The density across crystals of space group C2 that contain nitrogen: looking for a given value

There are 12 crystals of space group C2 that contain nitrogen to choose from. The target is a density of 6.20 g/cm³, with a tolerance of 0.30 g/cm³. The candidates are calculated one after another with PBEsol in VASP 6.6.1.

For all candidates, the mean atomic mass is already available. The following table lists it.

| candidate | mean atomic mass (u) |
|---|---|
| ZrHfMo2N4 | 64.7 |
| Sc3InB2N6 | 29.6 |
| ZrHf2TiNb2N6 | 63.8 |
| MgZn3C4N8 | 23.8 |
| NaLi3H8N4 | 6.7 |
| TaNb7C4N4 | 58.5 |
| Y2Sc2AlGaN6 | 37.4 |
| Al4N3F3 | 20.7 |
| YAl2Ga2InN6 | 40.1 |
| In5As3N2 | 82.7 |
| Al2In5N7 | 51.9 |
| Tc2N3F3 | 36.6 |

We use a trend to guide the search. For crystals of space group C2 that contain nitrogen, earlier results link a higher mean atomic mass to a higher density in most cases.

For the first run, I chose Al4N3F3. Its calculated density is 3.54 g/cm³.

This result is too low. So the next candidate should have a higher mean atomic mass. I chose YAl2Ga2InN6, with a mean atomic mass of 40.1 u. It gives 5.28 g/cm³.

From the last two results, a straight line points to a mean atomic mass near 50.4 u. Among those left, Al2In5N7 has the closest value, 51.9 u. The calculation gives 6.22 g/cm³.

The target of 6.20 g/cm³ is met within the tolerance. The search over crystals took three runs.